Choosing a crystal with a set elastic constant C12 from a group of crystals that contain hafnium

Among 12 crystals that contain hafnium, the aim was to find one with an elastic constant C12 of 134.1 GPa, within 5.0 GPa. Each candidate was calculated separately with PET-OMat-S in UPET 0.3.1. The following table gives the volume per atom of the candidates, which had been calculated earlier.

```
candidate	structure	volume per atom (Å³)
Hf3Nb3SnSb	R3	20.242
HfTaNb2N4	P-6m2	11.044
Hf2TaNbC2N2	R3m	11.599
ZrHf2TiC2N2	P3m1	11.743
Li2HfCoP2	P-4m2	16.114
ZrHfAlCu	F-43m	18.407
MgHfAs2	I-42d	27.981
Hf2CrN3	P-3m1	10.620
Zr3Hf2C5	R-3m	12.841
HfTiC2	P4/mmm	11.462
Hf2TaSi2	P4/mbm	17.291
HfNbAlN3	P3m1	10.516
```

Among crystals that contain hafnium, a larger volume per atom had mostly come with a lower elastic constant C12 in earlier results, so this trend was followed when picking candidates.

The search began with HfTaNb2N4. Its elastic constant C12 came out as 207.0 GPa.

To bring the value down, a candidate with a larger volume per atom was needed. The choice was ZrHfAlCu, at 18.407 Å³, and its result was 100.2 GPa.

The last two results, joined by a straight line, pointed to a volume per atom of about 16.070 Å³. The next candidate was therefore Li2HfCoP2, with 16.114 Å³, and it gave 49.7 GPa.

With Li2HfCoP2, the value moved away from the target instead of toward it. This showed that the volume per atom alone did not decide the result, and the search was continued. Since the result was below the target, I moved to a smaller volume per atom and took HfTiC2 (11.462 Å³). This gave 145.4 GPa.

A linear estimate from the last two results placed the target at a volume per atom of about 12.011 Å³. The nearest candidate left was ZrHf2TiC2N2 (11.743 Å³), which gave 133.7 GPa.

The result was within the tolerance, so this crystal was the one looked for.